Among 10 sheets that contain chlorine, we look for one whose ionisation energy equals 7.392 eV within 0.050 eV. VASP calculates the ionisation energy at the r2SCAN+rVV10 level for one candidate at a time. The table below lists the mean nearest-neighbour distance of each candidate from earlier calculations.

| candidate | form | mean nearest-neighbour distance (Å) |
|---|---|---|
| CoCl2 | 3 layers | 2.426 |
| ZrNCl | single layer | 2.338 |
| Mg3ICl5 | 2 layers | 2.537 |
| Sc2CCl2 | 3 layers | 2.435 |
| CrCl3 | 2 layers | 2.344 |
| CrClO | 2 layers | 2.091 |
| CdCl2 | 5 layers | 2.484 |
| ScTeCl | single layer | 2.451 |
| GaTeCl | single layer | 2.326 |
| Bi2BrClO2 | single layer | 2.584 |

Among sheets that contain chlorine, those with a larger mean nearest-neighbour distance mostly have a higher ionisation energy, according to earlier results. We use this to choose the next candidate.

The first candidate is CrClO, with an ionisation energy of 6.434 eV. The result falls short of the target. We move to a larger mean nearest-neighbour distance and take ZrNCl (2.338 Å), which yields 6.933 eV. Fitting a straight line to the last two points gives a mean nearest-neighbour distance of roughly 2.565 Å. Of the remaining crystals, Bi2BrClO2 comes closest at 2.584 Å. It yields 7.588 eV. A linear estimate places the target at about 2.510 Å in mean nearest-neighbour distance, so we run CdCl2, whose mean nearest-neighbour distance of 2.484 Å is nearest. The result is 8.138 eV. The result for CdCl2 moves away from the target, against the rule of thumb, so mean nearest-neighbour distance is not the only factor. The search continues. To bring the value down, we pick a crystal with a smaller mean nearest-neighbour distance, CrCl3 at 2.344 Å. It gives 7.381 eV. That result matches the target within the tolerance, and this crystal is the one the search looks for.